Here the search runs over crystals, not settings: 14 crystals of space group P4/mmm that contain platinum, each calculated in turn with PBEsol in GPAW, until one has a formation energy of -0.1541 eV/atom within 0.0300 eV/atom. Earlier calculations give the volume per atom of each candidate:

```json
[
  {"candidate": "MnFe2PdPt2", "volume per atom (Å³)": 13.70},
  {"candidate": "Ga2PdPt", "volume per atom (Å³)": 14.59},
  {"candidate": "NiPt", "volume per atom (Å³)": 12.77},
  {"candidate": "NiCu6Pt", "volume per atom (Å³)": 11.77},
  {"candidate": "Al2PtRh", "volume per atom (Å³)": 13.82},
  {"candidate": "Al2CoPt", "volume per atom (Å³)": 12.91},
  {"candidate": "LuPtSn2", "volume per atom (Å³)": 20.52},
  {"candidate": "FePt3", "volume per atom (Å³)": 14.36},
  {"candidate": "Zr2AgPt", "volume per atom (Å³)": 18.79},
  {"candidate": "Pt2SiGe", "volume per atom (Å³)": 15.22},
  {"candidate": "AlCu9Pt2", "volume per atom (Å³)": 12.29},
  {"candidate": "FeNiPdPt", "volume per atom (Å³)": 13.11},
  {"candidate": "Fe5Co3Pt2", "volume per atom (Å³)": 12.08},
  {"candidate": "Ti2CoPt", "volume per atom (Å³)": 14.04}
]
```

Among crystals of space group P4/mmm that contain platinum, a larger volume per atom mostly goes with a lower formation energy, according to earlier results. This helps us choose. First comes Zr2AgPt: -0.4909 eV/atom. Since the value is too low, the next candidate has a smaller volume per atom: Pt2SiGe with 15.22 Å³, giving -0.2830 eV/atom. The result is below the target, so we move to a smaller volume per atom. The crystal Ti2CoPt, at 14.04 Å³, gives -0.5841 eV/atom. This is a step in the wrong direction: Ti2CoPt breaks the rule of thumb. More than volume per atom matters here, and we keep looking. Since the value is too low, the next candidate has a smaller volume per atom: Fe5Co3Pt2 with 12.08 Å³, giving -0.0760 eV/atom. Fitting a straight line to the last two points suggests a volume per atom of about 12.38 Å³. The candidate closest to that is AlCu9Pt2 (12.29 Å³): -0.1517 eV/atom. That is close enough to the target of -0.1541 eV/atom, so this crystal is the answer.